The formation energy of 9 crystals of space group I-4m2 that contain sulfur is calculated one by one with PET-OMAD-S in UPET 0.3.1 until one comes within 0.03 eV/atom of −1.02 eV/atom.

Values of the mean nearest-neighbour distance for all candidates come from earlier calculations and are shown here.

| candidate | mean nearest-neighbour distance (Å) |
|---|---|
| Mg2Zn2CdS5 | 2.386 |
| Sc2SeS2 | 2.499 |
| Zn5SeS4 | 2.335 |
| Hg5SeS4 | 2.556 |
| Ga2GeS4 | 2.360 |
| Be5SeS4 | 2.113 |
| Cd4HgSeS4 | 2.538 |
| Cd5SeS4 | 2.537 |
| Zn5Se4S | 2.407 |

Since earlier results for crystals of space group I-4m2 that contain sulfur show a larger mean nearest-neighbour distance mostly going with a higher formation energy, the mean nearest-neighbour distance is used to guide the choice.

1. Zn5SeS4 is calculated first. Its formation energy is −0.79 eV/atom.
2. This is above the target, and Be5SeS4 is chosen next for its smaller mean nearest-neighbour distance of 2.113 Å. It yields −1.05 eV/atom.

With this, the search has found the crystal it was looking for after two runs.